**Choice of the pressure for a prescribed band gap of ScZnAlC2 (P-4m2)**

We determine the pressure at which the band gap of ScZnAlC2 (P-4m2) reaches 0.475 eV within 0.006 eV, using PBEsol calculations in VASP. Calculations are available only at the following settings: 0, 4, 8 and 12 GPa.

The search starts at 0 GPa, giving 0.525 eV. An extreme setting was tried first. Its result was too high, which leaves only the settings on one side of it. Of these, 4 GPa is run next and gives 0.479 eV. The target is met at 4 GPa with 0.479 eV, after two runs in total.